Runs with CHGNet 0.3.0 in the chgnet package determine the pressure at which ScInO3 (R3c) has a mean nearest-neighbour distance of 2.0306 Å, within 0.0030 Å. Only the settings 0, 5, 10, 15 and 20 GPa are available for this search.

At 0 GPa, the first calculation gives 2.0976 Å. The current value is too high. It is known that pressure usually brings the atoms closer together. This points the search to 5 GPa, and the run there gives 2.0760 Å. By a linear estimate from the last two runs, the target lies at about 15.5 GPa. At the nearest setting, 15 GPa, the result is 2.0458 Å. A straight line through the last two runs reaches the target at about 20.0 GPa. The nearest available setting is 20 GPa, and it gives 2.0319 Å. The value falls within the tolerance of the target, which ends the search.